We want the biaxial strain in the (10-10) plane at which Al2Ga2In3P7 (R3m) has a density of 3.96 g/cm³, within 0.01 g/cm³. To find it, runs are made with LDA in VASP. Runs are possible at -1.2, 0, +1.2 and +2.4 % and at no other settings.

The search starts at 0 %. The result there is 4.08 g/cm³. The value so far is too high. Since stretching a crystal usually lowers its density, the next setting to try is +1.2 %, which gives 4.02 g/cm³. From the last two runs, a linear estimate places the target near +2.4 %. The run at +2.4 %, the nearest available, yields 3.96 g/cm³. The result falls within the tolerance, so no further runs are needed. In all, three runs were made.

The table below lists every run described above, in the order in which it was carried out.

```
strain (%),density (g/cm³)
0,4.08
1.2,4.02
2.4,3.96
```